Si4Sn (R3m): the biaxial strain in the (0001) plane required for a prescribed mean nearest-neighbour distance

The aim was to find the biaxial strain in the (0001) plane that brings the mean nearest-neighbour distance of Si4Sn (R3m) to 2.396 Å, within a tolerance of 0.001 Å, on the basis of SevenNet-0 calculations carried out in SevenNet. Runs can be carried out only at -2.4, -1.2, 0, +1.2 and +2.4 %, with no intermediate settings.

A first calculation at -1.2 % gives a value of 2.390 Å.

So far the value is too low. It is known that stretching a crystal usually moves its atoms apart, and the search therefore continues with +1.2 %, for which we obtain 2.403 Å.

From a straight line through the last two points, the target should lie at roughly -0.1 %. The run at 0 %, the nearest setting available, yields 2.396 Å.

Since this is within the tolerance, the search is complete after three runs.